## Determination of the thickness of a film with (100) faces that yields a target minimum direct gap in Al4GaP5 (I-4)

We determine the thickness of a film with (100) faces at which the minimum direct gap of Al4GaP5 (I-4) reaches 1.031 eV to within 0.020 eV, using PBEsol+D3(BJ) calculations performed with GPAW. The geometries used here were obtained from an earlier relaxation with PBE. The set of settings at which runs were possible comprises 4.4, 8.7, 13.1 and 17.4 Å and no others.

The first run, at 8.7 Å, gives 0.976 eV. This value is too low, and since a single run does not indicate the direction of change, a second run is made at 17.4 Å. It gives 1.121 eV. With the target enclosed by the results at 8.7 Å and 17.4 Å, we proceed to 13.1 Å, which lies between them, and obtain 1.024 eV. This falls within the tolerance, and the search is accordingly concluded.